Crystals of two elements: identification of a crystal with a specified minimum direct gap

Among 13 crystals of two elements, a crystal with a minimum direct gap of 3.4 eV, within 0.2 eV, was sought. The minimum direct gap was calculated for one candidate at a time with PBEsol in GPAW 26.7.0. All crystal structures were relaxed beforehand with LDA.

Each candidate is listed below with its mean atomic mass, which was available before the search.

| candidate | structure | mean atomic mass (u) |
|---|---|---|
| Bi2Se3 | Pnma | 130.97 |
| SnO2 | rutile | 50.24 |
| TiO2 | fluorite | 26.62 |
| SiO2 | P4_32_12 | 20.03 |
| SiO2 | P4_12_12 | 20.03 |
| SrO | rock salt | 51.81 |
| GeO2 | P6_222 | 34.88 |
| SiO2 | rutile | 20.03 |
| FeS2 | Pnnm | 39.99 |
| PtAs2 | C2/c | 114.97 |
| ZrO2 | fluorite | 41.07 |
| Ta2O5 | C2/m | 63.13 |
| GeO2 | rutile | 34.88 |

The choice of candidates relied on earlier results for crystals of two elements, in which the minimum direct gap is mostly smaller where the mean atomic mass is higher. First, Ta2O5 was calculated. The result is 2.0 eV. Too low. Moving to a lower mean atomic mass, the next candidate is FeS2 (39.99 u), which yields 1.3 eV. Against the rule of thumb, FeS2 lies further from the target. Other factors than the mean atomic mass evidently matter. The search continues. Since the value falls short of the target, SiO2 (P4_12_12) was taken next because of its lower mean atomic mass of 20.03 u. The result is 6.0 eV. This is above the target, so a crystal with a higher mean atomic mass was chosen next: GeO2 (P6_222), whose mean atomic mass is 34.88 u. It gives 3.5 eV. This crystal meets the criterion, and the search stops here.